For Ta5NbC3 (Cm), the share of Ta replaced by V is adjusted until the calculated distance to the site's neighbours lies within 0.003 Å of 2.079 Å. All runs use PBEsol in the unnamed plane-wave code. Runs can be performed at 0, 5, 10 and 20 %, and at no other setting.

Starting at 0 %, the result is 2.179 Å. With 10 %, the next run gives 2.073 Å. This setting was chosen because the first run, made at the outermost available setting, gave a value above the target, which leaves settings on one side only. Since the target is bracketed by the runs at 0 % and 10 %, an intermediate setting, 5 %, is tried next. It gives 2.080 Å. The tolerance is met, and no further runs are needed. The search took three runs. Exact 2.079 Å: about 5.71 %, by interpolation between runs.